Finding the share of Si replaced by Mo that gives SiC (zinc blende) a chosen lattice parameter a

For SiC (zinc blende), I searched for the share of Si replaced by Mo that gives a lattice parameter a of 4.3634 Å within 0.0200 Å, using calculations with PET-OMat-S in UPET 0.3.1. The settings available to me were 0, 25, 75 and 100 %, and no others.

For a starting point I chose 100 %. This gave 4.6809 Å. The starting setting was already at the limit of the range, and the value was too high, so only one direction was left to search. The run with 25 % gave 4.4809 Å. The value was getting closer but had not reached the target yet. I therefore tried 0 %, a bit further on, which gave 4.3761 Å. The result is within the tolerance, which ended the search after three runs.

The runs I made, listed in the same order as I did them, are shown in this table.

| share replaced (%) | a (Å) |
|---|---|
| 100 | 4.6809 |
| 25 | 4.4809 |
| 0 | 4.3761 |